## The biaxial strain in the (100) plane at which SiGeO4 (P2_12_12) reaches a target band gap

The task is to set the biaxial strain in the (100) plane so that the band gap of SiGeO4 (P2_12_12) is 2.9 eV, give or take 0.1 eV. We use PBEsol calculations in CP2K 2026.2. The runs are limited to -1.2, 0, +1.2 and +2.4 %.

We begin with a run at +2.4 %. It gives 2.6 eV.

The search started at one end of the range, and the result was too low. That leaves only the settings on one side. I chose +1.2 % for the next run. The result was 2.9 eV.

That is close enough to the target of 2.9 eV. The search stops here.